### Screening crystals of space group P4/m for a target Young's modulus

The search looks among 13 crystals of space group P4/m for one with a Young's modulus of 264 GPa, to within 7 GPa. Candidates are calculated one after the other with PBEsol in the unnamed plane-wave code.

The table below lists the mean nearest-neighbour distance of every candidate, taken from earlier calculations.

```
candidate  mean nearest-neighbour distance (Å)
Li2NbBiO6                                 2.07
Ta2Ga3                                    2.63
Li2NbVO6                                  1.97
ReMoS6                                    2.20
Li2ZrWO6                                  2.02
Ta2In3                                    2.87
Ta2Al3                                    2.70
Ti4NbRu5                                  2.64
VCrNi8                                    2.45
Li2TiWO6                                  1.98
BaSrCa8                                   3.86
Li2HfWO6                                  2.01
Li2WGeO6                                  1.98
```

Among crystals of space group P4/m, a larger mean nearest-neighbour distance has mostly gone with a lower Young's modulus in earlier results, and the search uses this as a guide.

1. The calculation for Ta2Ga3, the first candidate, gives 149 GPa.
2. The result is below the target. The next candidate, Li2NbVO6, has a smaller mean nearest-neighbour distance of 1.97 Å and gives 262 GPa.

That matches the target of 264 GPa, and the search stops with this crystal.